For 9 crystals of three elements, a maximum zone-centre phonon frequency without LO shift of 903.5 cm⁻¹ is sought, within 20.0 cm⁻¹. One candidate at a time is calculated, using r2SCAN in the unnamed code. The mean atomic mass of each candidate is available beforehand. It is shown here.

```
candidate                  mean atomic mass (u)
SiPbO3 (cubic perovskite)                  56.7
KIO3 (P6_3)                                42.8
AlIn2P3 (Imm2)                             58.3
Ga4AsP3 (R3m)                              55.8
ZrHf3O8 (Amm2)                             62.9
KLuTe2 (R-3m)                             117.3
LiTaO3 (R3c)                               47.2
ScPO4 (I4_1/amd)                           23.3
SiGeO4 (I4_1md)                            27.5
```

Earlier results for crystals of three elements show that those with a higher mean atomic mass mostly have a lower maximum zone-centre phonon frequency without LO shift. This is used to guide the choice.

First, AlIn2P3 is calculated. The result is 421.1 cm⁻¹. The result is too low. A lower mean atomic mass is therefore sought. ScPO4 is chosen (23.3 u), and it gives 1081.4 cm⁻¹. A linear estimate points to a mean atomic mass of about 32.7 u. Among the remaining crystals, SiGeO4 is closest (27.5 u). For it, 914.4 cm⁻¹ is found. This crystal meets the requirement. The search is finished after three runs.